## The change in volume per atom of yttrium-doped crystals that contain oxygen: a search for a set value

The task is to find a crystal with a change in volume per atom of 2.7 %, within 0.2 %. There are 9 yttrium-doped crystals that contain oxygen to choose from. We calculate them one by one with r2SCAN+rVV10 in the unnamed plane-wave code.

We already have the distance to the site's neighbours for all candidates from earlier calculations. They are listed below.

\begin{tabular}{lrrr}
\hline
candidate & crystal structure & defect & mean distance to neighbours (Å) \\
\hline
WO3 & P4/nmm & Y-doped, cell of 32 atoms & 2.15 \\
MgVO2 & C2/m & Y-doped, cell of 32 atoms & 2.25 \\
Mg2Zn5O7 & R3m & Y-doped, cell of 42 atoms & 2.13 \\
CaSc2O4 & Cmcm & Y-doped, cell of 42 atoms & 2.33 \\
ScTaO4 & P2/c & Y-doped, cell of 24 atoms & 2.24 \\
SrTiO3 & I4/mcm & Y-doped, cell of 40 atoms & 2.67 \\
BaTiO3 & P4mm & Y-doped, cell of 40 atoms & 2.75 \\
BaZrO3 & I4/mcm & Y-doped, cell of 40 atoms & 2.21 \\
Zn3CdO4 & Cm & Y-doped, cell of 32 atoms & 2.16 \\
\hline
\end{tabular}

Among yttrium-doped crystals that contain oxygen, a larger distance to the site's neighbours mostly goes with a smaller change in volume per atom. Earlier results show this. It guides our choice.

Our first choice is Y-doped SrTiO3. The calculated change in volume per atom is -0.8 %. Too low. We need a smaller distance to the site's neighbours, so we take Y-doped CaSc2O4 (2.33 Å). It gives -0.3 %. The value is below the target. Next comes Y-doped Mg2Zn5O7, whose distance to the site's neighbours is smaller at 2.13 Å. The result is 2.8 %. So this is the crystal we were looking for.